The target is a density of 5.19 g/cm³ for Sc4InN5 (I4/mmm), with a tolerance of 0.01 g/cm³. The setting varied is biaxial strain in the (001) plane, and each point is calculated with SevenNet-l3i5+D3(BJ) in SevenNet. Runs are restricted to -0.75, 0, +0.75 and +1.5 %, with no intermediate settings possible.

The first run, at +1.5 %, gives 5.14 g/cm³. The search moves to 0 %, because the value is too low and stretching a crystal usually lowers its density. The result there is 5.24 g/cm³. A straight line through the last two runs reaches the target at about +0.75 %. The nearest available setting is +0.75 %, which gives 5.19 g/cm³. With the result this close to 5.19 g/cm³, within the tolerance, no further runs are needed. The search took three runs.